## Crystals that contain ruthenium screened by density of states near the Fermi level

We look for a density of states near the Fermi level of 0.599 states/eV per atom, within 0.020 states/eV per atom, among 11 crystals that contain ruthenium. The density of states near the Fermi level is calculated with HSEsol in the unnamed code, one candidate at a time.

From earlier calculations, each candidate has a known mean nearest-neighbour distance. The table collects them.

| candidate | structure | mean nearest-neighbour distance (Å) |
|---|---|---|
| Al3NiCuRu | Amm2 | 2.4281 |
| Al3NiCuRu | P4mm | 2.5074 |
| PtRu3 | Cu3Au type | 2.6647 |
| RuMo2 | I4/mmm | 2.6354 |
| TiRu2MoN4 | P3m1 | 2.0169 |
| RuMo | Pmma | 2.6356 |
| Nb2Ru | I4/mmm | 2.7316 |
| Ta2NbRuN4 | Pmm2 | 2.0800 |
| Ta2Ru | I4/mmm | 2.7345 |
| AlRu | CsCl type | 2.5586 |
| NiRuSi2 | P4mm | 2.3115 |

Among crystals that contain ruthenium, a larger mean nearest-neighbour distance mostly goes with a higher density of states near the Fermi level, according to earlier results. That helps us pick the next candidate.

We start with RuMo. The result is 0.838 states/eV per atom. This is too high, so we go to a crystal with a smaller mean nearest-neighbour distance. That is Al3NiCuRu (Amm2), with 2.4281 Å. Its result is 0.365 states/eV per atom. The linear estimate from the last two results is a mean nearest-neighbour distance of about 2.5308 Å. Al3NiCuRu (P4mm), at 2.5074 Å, is the nearest one left. Its result is 0.268 states/eV per atom. The result for Al3NiCuRu (P4mm) moved away from the target. That goes against the rule of thumb. So the mean nearest-neighbour distance is not all that counts. The search goes on. We are below the target. So we look for a larger mean nearest-neighbour distance. RuMo2, at 2.6354 Å, gives 0.831 states/eV per atom. A straight line through the last two results puts the target at a mean nearest-neighbour distance of about 2.5827 Å. Of the crystals left, AlRu comes nearest, at 2.5586 Å. It gives 0.611 states/eV per atom. That is close enough to 0.599 states/eV per atom. This crystal is the one we wanted.